## Finding the biaxial strain in the (0001) plane that gives WS2 (P6_3/mmc) a chosen in-plane stress

We seek the biaxial strain in the (0001) plane at which WS2 (P6_3/mmc) has an in-plane stress of 4.629 GPa, to within 0.500 GPa, and determine it with PBE+D3(BJ) calculations in VASP. For this question the available settings are -2, -1, +1 and +2 %, and the answer must be drawn from among them.

A first calculation at +1 % yields 2.921 GPa.

The value so far is too low. Since more stretching needs more tensile stress, the next setting lies on the side that corrects this, and it is +2 %. It gives 5.635 GPa. Here the search finds no suitable setting. The target of 4.629 GPa falls between the results for +1 % and +2 %, yet both miss it by more than the tolerance. The best available choice is +2 %, with 5.635 GPa. Linear interpolation between the two results suggests the target would be met at about +1.6 %.